Searching films that contain phosphorus for a target ionisation energy

Among 14 films that contain phosphorus, one with an ionisation energy within 0.08 eV of 5.17 eV is sought. Calculations with PBEsol in VASP are run for one candidate at a time. For each candidate, the band gap is already known from earlier calculations:

```
candidate        crystal structure   film  band gap (eV)
Al4InSb4P(100)                 I-4  9.6 Å           0.66
Li4PC2N3(110)                 Amm2  6.0 Å           3.04
Al2InBP4(11-20)               P3m1  5.6 Å           0.22
BaLiGaP2(100)                I-4m2  4.0 Å           0.87
MgGeAsP(11-20)                 R3m  8.0 Å           0.35
Sr2ZnAsP(100)               Cmc2_1  4.2 Å           0.37
AgPS3(010)                    C2/m  6.7 Å           1.83
In3SbP2(11-20)                P3m1  6.5 Å           0.42
Al2PN(11-20)                  P3m1  5.2 Å           1.37
InB2P3(100)                   Imm2  3.4 Å           1.48
Ga5As2P3(11-20)                R3m  7.8 Å           1.02
Al2Ga2InP5(100)              I-4m2  7.8 Å           1.05
AlGa2P3(100)                  Imm2  7.7 Å           1.18
In5SbP4(11-20)                 R3m  6.4 Å           0.46
```

Within films that contain phosphorus, earlier results point to a higher ionisation energy for those with a larger band gap, in most cases. This serves as a guide in the search. For MgGeAsP(11-20), the first candidate, the result is 4.83 eV. That is too low, so a crystal with a larger band gap comes next: BaLiGaP2(100), with 0.87 eV. It gives 3.57 eV. The result for BaLiGaP2(100) moved away from the target, against the rule of thumb, so band gap is not all that counts. The search goes on. With the result too low, AgPS3(010) follows, having a larger band gap of 1.83 eV. It gives 5.74 eV. A straight line through the last two results puts the target at a band gap of about 1.58 eV. Of the remaining candidates, InB2P3(100) comes nearest (1.48 eV), and it gives 5.49 eV. Drawing a straight line through the last two points, the target lies near a band gap of 1.03 eV. The closest candidate left is Ga5As2P3(11-20), at 1.02 eV, with a result of 5.18 eV. Here the search is complete. This is the crystal that matches 5.17 eV.